At which pressure does the volume per atom of Li2TaNbO6 (Fm-3m) reach 12.059 Å³, within 0.030 Å³? I answer this with PBEsol calculations in VASP 6.6.1. I can run calculations only at the following settings: 0, 2.5, 5, 7.5 and 10 GPa.

I start at 7.5 GPa and obtain 11.711 Å³.

My current result is too low, and pressure lowers the volume per atom. I therefore chose 5 GPa and obtained 11.839 Å³.

A linear estimate from the two latest runs gives about 0.7 GPa. The closest setting I can use is 0 GPa. It gives 12.120 Å³.

With the target between the values at 0 GPa and 5 GPa, I choose 2.5 GPa next. The result is 11.975 Å³.

I found no setting that works. The target of 12.059 Å³ lies between the results for 0 GPa and 2.5 GPa, which are neighbours in the list, yet both miss the tolerance. Closest: 0 GPa, with 12.120 Å³. Linear interpolation puts the target near 1.1 GPa.